## Control of the volume per atom of LiTaS2 (P6_3/mmc) by the strain along [1-100] under uniaxial stress

At which strain along [1-100] under uniaxial stress does the volume per atom of LiTaS2 (P6_3/mmc) reach 15.60 Å³, within 0.01 Å³? r2SCAN calculations in VASP answer this. Calculations are available only at the following settings: -1.5, -1, -0.5 and 0 %.

A first run is made at 0 %. It gives 15.65 Å³. The value so far is too high. Since stretching a crystal usually gives it more volume, the next run uses −1 %, which gives 15.56 Å³.

A linear estimate from the last two runs points to about −0.56 %. The closest setting available is −0.5 %, which gives 15.60 Å³. With this value inside the tolerance, the search is complete after three runs.